We look for the share of Sn replaced by C at which Si2Sn (Cm) has a mean nearest-neighbour distance of 1.9090 Å, within 0.0200 Å, using PBEsol in the unnamed plane-wave code. We can run the calculations at 0, 25, 50, 75 and 100 %, and at no other settings.

Our first run is at 25 %. It yields 2.2229 Å. The value is above the target. Since one run gives no direction, we try 75 % next, which gives 1.9393 Å. The step helped but did not go far enough. At 100 %, further along, the result is 1.8597 Å. Between 75 % and 100 % the result crosses the target of 1.9090 Å, yet neither setting is close enough. The best we can offer is 75 %, which gives 1.9393 Å. Interpolating linearly between the two gives an estimate of about 85 %.

Here is the full list of runs, kept in the order in which they were made.

```
share replaced (%)  mean nearest-neighbour distance (Å)
25                                               2.2229
75                                               1.9393
100                                              1.8597
```